## A worked example: biaxial strain in the (0001) plane and the density of NbGeC2 (P3m1)

The task is to find the biaxial strain in the (0001) plane at which NbGeC2 (P3m1) has a density of 6.13 g/cm³. A result within 0.02 g/cm³ counts. We use MACE-MPA-0 in MACE. We can only run the calculation at a fixed set of settings. These are -2, -1, 0, +1 and +2 %.

We start at 0 %. The result is 5.98 g/cm³. We are too low at the moment. Recall that stretching a crystal usually lowers its density. This points us to -1 %, which gives 6.05 g/cm³. Fit a straight line to the last two points. The target falls at roughly -2.1 %. So we run at -2 %, the nearest setting. We get 6.14 g/cm³. This is close enough to the target of 6.13 g/cm³. We stop here.